This search concerned the pressure needed for CoRuSi4 (P4/mmm) to reach a lattice parameter a of 3.73 Å, within 0.01 Å. The lattice parameter a was calculated with PBE, using GPAW. Runs were possible at 0, 4, 8 and 16 GPa and at no intermediate or further settings.

The search began at 0 GPa, which gave 3.77 Å. Because pressure usually shortens the lattice parameters, and the value obtained so far was too high, the appropriate next setting was 4 GPa. It gave 3.73 Å. This met the target within the tolerance, which concluded the search.